The volume per atom of Ga3In3Se4S2 (Cm) should reach 24.65 Å³, within 0.02 Å³. The strain along [100] under uniaxial stress needed for this is found by LDA calculations in SIESTA 5.4.2. The available settings are limited to -3, -2, -1 and 0 %.

Starting at 0 %, the result is 24.82 Å³. The current value is too high, and stretching a crystal usually gives it more volume. The search therefore moves to −1 %, which yields 24.66 Å³. This lies within the tolerance, and the search is complete.